For TaNbP2 (Imm2), we look for the biaxial strain in the (010) plane at which the density equals 8.574 g/cm³ within a tolerance of 0.020 g/cm³. The answer is found by running SevenNet-0 calculations in SevenNet at several settings. The settings available for runs are -2.4, -1.2, 0, +1.2 and +2.4 %, and each run uses exactly one of them.

At 0 %, the starting point, the calculation yields 8.673 g/cm³.

The value so far was too high, and since stretching a crystal usually lowers its density, the search moved to +1.2 %, which gave 8.573 g/cm³.

This meets the target of 8.574 g/cm³ within the tolerance, and the search stopped after two runs in total.

By interpolation between the calculated points, the value would be exactly 8.574 g/cm³ at about +1.19 %.